**Search for a target effective electron mass among crystals of three elements**

Among 15 crystals of three elements, we searched for one with an effective electron mass of 0.146 mₑ to within 0.020 mₑ. Each candidate was calculated in turn with rev-vdW-DF2 as implemented in CP2K.

Earlier calculations provide the band gap for every candidate. These values are given in the following table.

```
candidate     structure  band gap (eV)
Hf2GeN4             R3m           0.42
Rb3LiI4           Pm-3m           3.01
ScPtSb     half-Heusler           0.62
GeSnS2           Pmc2_1           1.02
BaGeF4           P4/nmm           4.01
Si5GeN8             I-4           3.54
Ga2InP3           I-4m2           0.84
AlGaO3              R3c           3.52
RbLi3I4           Pm-3m           3.16
AlInTe2           P-6m2           0.59
GeSnS4           I4_1/a           0.72
Al4Se3S            P3m1           1.25
Sc3InO6              Pm           2.58
Ga2PCl            P-6m2           0.65
SrCaCl4            R-3m           4.95
```

Among crystals of three elements, a larger band gap mostly goes with a larger effective electron mass, according to earlier results. We use this to guide the search. Sc3InO6 was calculated first and gave an effective electron mass of 0.532 mₑ. The value was too high. The next candidate, Hf2GeN4, has a smaller band gap of 0.42 eV, and it gave 0.164 mₑ. It is therefore the crystal that was looked for. The search required two runs.